Searching crystals that contain copper for a given maximum atomic spin moment

The question: which of 10 crystals that contain copper has a maximum atomic spin moment of 1.814 μB, within 0.100 μB? We calculate the maximum atomic spin moment with PBE in CP2K 2026.2, one candidate at a time. For the structures, we relied on a prior relaxation with PBEsol.

From earlier calculations we already know the density of states near the Fermi level of each candidate:

```
candidate           DOS within 0.2 eV of the Fermi level (states/eV per atom)
TiCu (CsCl type)                                                        1.836
CrInFeCu (P4mm)                                                         1.738
Ni2Cu (I4/mmm)                                                          1.341
CoCu2Ag (P2)                                                            0.829
AlCoCu4Ag2 (Pmm2)                                                       0.708
Fe5CoCuPt (P4/mmm)                                                      0.751
AlCoCu (Fmmm)                                                           0.559
Mn2NiCuSb2 (R3m)                                                        0.330
Co2CuPt (Pmmm)                                                          1.027
MgFeCuMo (P4mm)                                                         0.651
```

We can use a trend from earlier results. For crystals that contain copper, the maximum atomic spin moment is mostly smaller where the density of states near the Fermi level is higher.

The first candidate is CrInFeCu, and its maximum atomic spin moment comes out as 0.000 μB. Too low, so we move to a lower density of states near the Fermi level and try Co2CuPt (1.027 states/eV per atom), which gives 1.747 μB. So this is the crystal we wanted, and the search ends here.